Here is how I found the pressure at which Tl3AsSe3 (R3m) has a volume per atom of 27.769 Å³, to within 0.200 Å³. All runs were done with r2SCAN in GPAW 26.7.0. Bear in mind that the calculations can be set up at 0, 1, 2 and 3 GPa and at no other settings.

My starting point was 0 GPa, and the result there was 29.913 Å³. The value so far was too high, and since pressure lowers the volume per atom, the next setting had to lie on the side that corrects this. I chose 1 GPa, which gave 28.624 Å³.

On a straight line through the previous two points the target falls at about 1.7 GPa. Taking the nearest setting, 2 GPa, gave 27.670 Å³. Since this lies within the tolerance, the search was complete after three runs.